This search finds the share of Ba replaced by Sr that gives BaO (rock salt) a lattice parameter a of 5.2321 Å, within 0.0200 Å. Each run is a PBEsol calculation in VASP. Only the settings 0, 25, 50, 75 and 100 % can be computed.

At 100 %, the first run yields 5.1339 Å.

An extreme setting was tried first and returned a value below the target. The search continues on the one side left, with 50 %, which gives 5.3295 Å.

By a linear estimate the target lies at about 75 %. The run at 75 %, the nearest setting, gives 5.2372 Å.

The value falls within the tolerance, and no further runs are needed.